# Which of the crystals of four elements has the wanted mean nearest-neighbour distance

I search 8 crystals of four elements for a mean nearest-neighbour distance of 2.1636 Å, within 0.0200 Å. Each candidate gets its own SevenNet-l3i5+D3(BJ) calculation in SevenNet 0.13.0. Each candidate's mean atomic mass, already known beforehand, is in the table below.

```
candidate,structure,mean atomic mass (u)
Ba7CaPb8O24,Pm-3m,76
ZrSnPb2O6,Pmm2,72
ZrHfSn2O8,C222,53
Al3Ga5As4P4,Cm,53
ZrHfSe3S,Pm,90
NaLi3C2O6,P-3m1,14
WMoTeSe3,P3m1,107
NaLaHf2O6,I-42m,61
```

Earlier results for crystals of four elements show that those with a higher mean atomic mass mostly have a larger mean nearest-neighbour distance, and I use that to guide the choice.

The first candidate is Ba7CaPb8O24, with a mean nearest-neighbour distance of 2.3314 Å. The value is too high. Next is NaLaHf2O6, with a lower mean atomic mass of 61 u, and it gives 2.1645 Å. That is within the tolerance, so this is the crystal the search was for.